Strain along [001] under uniaxial stress as a control parameter for the volume per atom of SnO2 (rutile)

The aim was to identify the strain along [001] under uniaxial stress at which SnO2 (rutile) has a volume per atom of 12.28 Å³, within 0.01 Å³. To this end, PBEsol calculations were carried out with VASP. Runs can be performed only at the settings -2, -1, 0, +1 and +2 %, and no intermediate values are accessible.

A first run at 0 % gave 12.21 Å³.

The value obtained so far was too low. Since stretching a crystal usually gives it more volume, the search moved to +2 %, which gave 12.28 Å³. Agreement within the tolerance was thereby reached after two runs, and the search was ended.